For SiO2 (P3_221), the aim is to find the biaxial strain in the (0001) plane at which the volume per atom comes to 13.7 Å³ within 0.1 Å³. Calculations with PBE, carried out in VASP 6.6.1, settle the matter. The search is confined to the settings -2.4, -1.2, 0, +1.2 and +2.4 %, since these are the only ones at which a run can be made.

The search opens with a run at 0 %, which gives 13.4 Å³.
It is known that stretching a crystal usually gives it more volume. With the current value too low, this fixes the side on which the search must continue, and the run with +1.2 % returned 13.7 Å³.
This meets the target 13.7 Å³ within the tolerance, which concludes the search after two runs.